Target: a mean nearest-neighbour distance of 1.94 Å, within 0.03 Å, among 9 crystals of space group P6_3mc. Candidates are computed in turn with PET-OMat-S in UPET. Already known for all candidates is the mean atomic mass:

| candidate | mean atomic mass (u) |
|---|---|
| MnInCu4 | 70.7 |
| VGaC2 | 36.2 |
| Cs6ZnSe4 | 107.2 |
| ZrC | 51.6 |
| AgGeN | 64.8 |
| TiAlWC | 67.7 |
| SiGe3 | 61.5 |
| KCdSb | 91.1 |
| In3As2P | 87.5 |

The choice is guided by earlier results for crystals of space group P6_3mc: a higher mean atomic mass has mostly come with a larger mean nearest-neighbour distance.

1. The first candidate, ZrC, gives 2.23 Å.
2. The result is too high. Next comes VGaC2, whose mean atomic mass is lower (36.2 u). It gives 1.93 Å.

With this result the search has found its crystal, after two runs.